Here the share of Mg replaced by Ba serves as the setting to be tuned. The goal is a lattice parameter a of 5.90 Å for MgS (rock salt), within 0.06 Å, as calculated with PET-OMAD-S in UPET. The available runs cover the settings 0, 25, 50, 75 and 100 %. No other setting can be run.

A first calculation is made at 25 %. It yields 5.64 Å. The value falls short of the target. A second setting, 75 %, is tried to see how the result responds. It gives 6.16 Å. Following a straight line through the two latest results, the target should lie near 50 %. The run is made at 50 % and yields 5.94 Å. This value is within the tolerance. The search ends after three runs.